The question considered here is which of 9 crystals of space group P-6m2 that contain selenium has a density of 5.30 g/cm³, within 0.20 g/cm³. The density is calculated for one candidate at a time with optB88-vdW in CP2K.

The mean atomic mass is already known for each candidate and is listed below:

```
candidate   mean atomic mass (u)
ZnPbSeS                    95.90
HfW3Te2Se6                121.59
TaMoTe2Se2                115.01
Cd4As2Se                   96.92
ZrSeS                      67.42
ZnSnSeS                    73.78
Mg4As2Se                   46.58
ZnCdSeS                    72.21
WTeSe                     130.14
```

The selection is guided by a trend found earlier for crystals of space group P-6m2 that contain selenium: those with a higher mean atomic mass tend to have a higher density. The first calculation concerns TaMoTe2Se2, and the result is 7.66 g/cm³. This is too high, so a crystal with a lower mean atomic mass is taken next: ZnSnSeS, whose mean atomic mass is 73.78 u. It gives 4.01 g/cm³. Drawing a straight line through the last two points, one expects the target at a mean atomic mass of roughly 88.35 u. ZnPbSeS, with 95.90 u, lies nearest to this and yields 5.20 g/cm³. This crystal therefore meets the requirement, and the search ends.